I want to find the share of V replaced by Nb at which the lattice parameter a of V3Ni (Pm-3n) reaches 4.927 Å, within 0.010 Å, using PBEsol calculations in the unnamed code. Runs are possible at 0, 16.7, 66.7, 83.3 and 100 % and at no other setting.

Starting at 83.3 %, I get 4.970 Å. The value is above the target. To find out which way to move, I ran 100 %, which gives 5.032 Å.

The linear estimate from the last two runs is about 72 %. I used 66.7 %, the closest setting, and got 4.903 Å. End of search, no setting found. The results for the neighbouring settings 66.7 % and 83.3 % bracket 4.927 Å, yet both miss the tolerance. Best is 66.7 %, giving 4.903 Å. By linear interpolation the target would sit near 73 %.

All runs from this entry, in the order I carried them out, are in the table below.

```
share replaced (%)  a (Å)
83.3                4.970
100                 5.032
66.7                4.903
```